**Search for a prescribed density of states near the Fermi level among crystals that contain antimony**

The target is a density of states near the Fermi level of 0.56 states/eV per atom within 0.02 states/eV per atom. Candidates are 12 crystals that contain antimony, calculated successively with LAK in VASP. All crystal structures had been relaxed with PBEsol prior to these calculations.

For guidance, the mean atomic mass of each candidate is listed:

```
candidate	structure	mean atomic mass (u)
SbTe3	R3m	126.1
Ni3Sn2Sb2	Cm	93.9
VPb2SbO6	Pmm2	68.3
VPb2SbO6	Amm2	68.3
EuZn2SbP	P3m1	87.1
InAlSb2	P-6m2	96.3
Ba2VSbO6	Fm-3m	54.3
GaBSbN	P3m1	54.1
Li3SbTe4	Pm-3m	81.6
TaSbSe5	I4mm	99.7
CuAgPdSb	P3m1	99.9
ZnSiSb2	R3m	84.2
```

Earlier results for crystals that contain antimony show that a higher mean atomic mass mostly goes with a higher density of states near the Fermi level, which guides the choice.

For EuZn2SbP, the first candidate, the density of states near the Fermi level is 0.19 states/eV per atom.

The value is too low. CuAgPdSb, with a higher mean atomic mass (99.9 u), gives 0.38 states/eV per atom.

Too low. A higher mean atomic mass is needed, so SbTe3 (mean atomic mass 126.1 u) is calculated, giving 0.56 states/eV per atom.

This is the crystal sought, found after three runs.